Here the search runs over 9 crystals that contain copper, seeking a mean nearest-neighbour distance of 2.56 Å within 0.01 Å. We compute one candidate at a time, with r2SCAN in GPAW. The table below gives the known mean atomic mass of each candidate.

```json
[
  {"candidate": "NaCu4S4", "structure": "P-3m1", "mean atomic mass (u)": 45},
  {"candidate": "CuBSe2", "structure": "I-42d", "mean atomic mass (u)": 58},
  {"candidate": "Cu2AuSn", "structure": "P4/mmm", "mean atomic mass (u)": 111},
  {"candidate": "In3CuAs2Se2", "structure": "P-4m2", "mean atomic mass (u)": 89},
  {"candidate": "AlCuRu", "structure": "Imma", "mean atomic mass (u)": 64},
  {"candidate": "CsCu4As3", "structure": "P4/mmm", "mean atomic mass (u)": 76},
  {"candidate": "Cd2Cu2N", "structure": "P4/mmm", "mean atomic mass (u)": 73},
  {"candidate": "ScCuS2", "structure": "P3m1", "mean atomic mass (u)": 43},
  {"candidate": "MgCu2GeSe4", "structure": "I-42m", "mean atomic mass (u)": 67}
]
```

We choose with a rule drawn from earlier results for crystals that contain copper: a higher mean atomic mass mostly means a larger mean nearest-neighbour distance.

Our first choice is CuBSe2. Its mean nearest-neighbour distance is 2.16 Å. To bring the value up, we pick Cu2AuSn, whose mean atomic mass of 111 u is higher. This yields 2.78 Å. A linear estimate based on the last two results suggests a mean atomic mass of about 92 u. We therefore calculate In3CuAs2Se2, whose mean atomic mass of 89 u is the nearest remaining, and find 2.56 Å. The search is therefore over: this crystal meets the requirement.